This experiment searches 10 crystals that contain sulfur for a density of 4.761 g/cm³, with a tolerance of 0.200 g/cm³. The density of each candidate is obtained separately with LDA in SIESTA 5.4.2. Below is the known mean atomic mass of every candidate.

\begin{tabular}{lr}
\hline
candidate & mean atomic mass (u) \\
\hline
Al2CuSnS5 (P3m1) & 44.1 \\
Sb4Te3S3 (R3m) & 96.6 \\
Pb2SO (P-4m2) & 115.6 \\
Mg8Se5S3 (I4/mmm) & 42.8 \\
Ca3CS (Pm-3m) & 32.9 \\
CsRbW4S12 (F-43m) & 74.4 \\
NiS (zinc blende) & 45.4 \\
ReSeS (P-3m1) & 99.1 \\
SbS (NiAs type) & 76.9 \\
ReMoSe3S (P3m1) & 91.9 \\
\hline
\end{tabular}

Earlier results for crystals that contain sulfur show that those with a higher mean atomic mass mostly have a higher density. This guides the choice of candidates.

Ca3CS is calculated first, giving a density of 2.501 g/cm³. Below target. Next: SbS, higher mean atomic mass (76.9 u). Result: 5.860 g/cm³. This is too high, so a crystal with a lower mean atomic mass is taken next: CsRbW4S12, with 74.4 u. It gives 4.759 g/cm³. The crystal sought has thus been found, and the search is complete.